**Finding the biaxial strain in the (10-10) plane that gives GaP (wurtzite) a target strain normal to the plane**

The task is to find the biaxial strain in the (10-10) plane at which GaP (wurtzite) has a strain normal to the plane of −2.0 %, to within 0.3 %. The calculations use CHGNet 0.3.0 in the chgnet package. We can only run the calculation at the following settings: -2, -1, +1 and +2 %.

We begin with −1 %, which gives 1.3 %. So far the result is too high. We know that a crystal that is stretched in a plane usually gets thinner across it, and this tells us which side to move to. The next setting is +1 %, and it gives −1.4 %. We moved in the right direction, just not far enough. The next run, at +2 %, gives −2.9 %. No available setting meets the target. The neighbouring settings +1 % and +2 % bracket −2.0 %, yet neither result is within the tolerance. We keep +1 % as the closest, with −1.4 %, and note that a straight line between the two results crosses −2.0 % at about +1.4 %.